Calculations with PBEsol, run in VASP 6.6.1, were used to find the pressure that brings the mean nearest-neighbour distance of MgAg (CsCl type) to 2.699 Å, allowing a deviation of 0.007 Å. Calculations for this entry are available only at 0, 4, 8, 12 and 16 GPa.

The first run, at 0 GPa, gives 2.843 Å. So far the result is too high. It is known that pressure usually brings the atoms closer together, so 4 GPa is the natural next step, and it gives 2.797 Å. By a linear estimate from the last two runs, the target should lie near 12.5 GPa. Using the closest available setting, 12 GPa, gives 2.728 Å. Taking a straight line through the previous two runs, the target falls at about 15.4 GPa, and the closest setting that can be used, 16 GPa, produces 2.701 Å. This result lies within the tolerance, and the search ends.